## Finding a target transverse speed of sound among crystals of two elements

We search 12 crystals of two elements for one whose transverse speed of sound equals 2.1 km/s within 0.1 km/s. Each candidate requires a calculation with PET-OMAD-S, carried out in UPET.

For each candidate, the volume per atom has already been calculated. These values are collected in the following table.

| candidate | volume per atom (Å³) |
|---|---|
| TiO2 (C2/m) | 11.79 |
| NiP2 (Pa-3) | 13.13 |
| TaGe (rock salt) | 17.53 |
| Ag3Pt (P6_3/mmc) | 16.13 |
| CaF2 (Pnma) | 12.19 |
| W3Si (Pm-3n) | 14.72 |
| TaV (CsCl type) | 15.31 |
| MgTe2 (Pa-3) | 28.55 |
| NbMo3 (R-3m) | 15.81 |
| In2Cd (antifluorite) | 26.55 |
| Si3Sn (R3m) | 23.28 |
| Ag3As (Cu3Au type) | 17.01 |

For crystals of two elements, earlier results indicate that a larger volume per atom mostly goes with a lower transverse speed of sound, and the choice of candidates is guided by this.

The calculation for CaF2, the first candidate, yields 3.0 km/s.

This is too high, so a crystal with a larger volume per atom is chosen next: TaGe, with a volume per atom of 17.53 Å³. It gives 2.0 km/s.

This agrees with the target of 2.1 km/s within the tolerance, which identifies the crystal sought after two runs.